We sought the thickness of a film with (010) faces at which the work function of TiW (Cmmm) reaches 4.630 eV, within 0.004 eV. The work function was calculated with PBE in VASP 6.6.1. Only 6.8, 9.1, 11.4 and 13.7 Å are available as settings for the runs.

The first run, at 11.4 Å, gives 4.579 eV. This is too low. To find the direction, we made a second run at 6.8 Å, which gives 4.663 eV.

Between 6.8 Å and 11.4 Å the result crosses the target, so the next setting is 9.1 Å. It gives 4.631 eV. This meets the target within the tolerance. The search required three runs.